The strain along [100] under uniaxial stress at which the density of HfGeSe4 (I4_1/a) reaches 6.92 g/cm³, within 0.01 g/cm³, is sought here by calculations with PBEsol in CP2K 2026.2. The settings considered here are restricted to -1.2, 0, +1.2 and +2.4 %.

The first run, at 0 %, yields 6.88 g/cm³. It is known that stretching a crystal usually lowers its density. With the current value too low, the calculation was therefore repeated at −1.2 %, which yielded 6.91 g/cm³. With this value, the target of 6.92 g/cm³ is met within the tolerance, so the search was ended after two runs.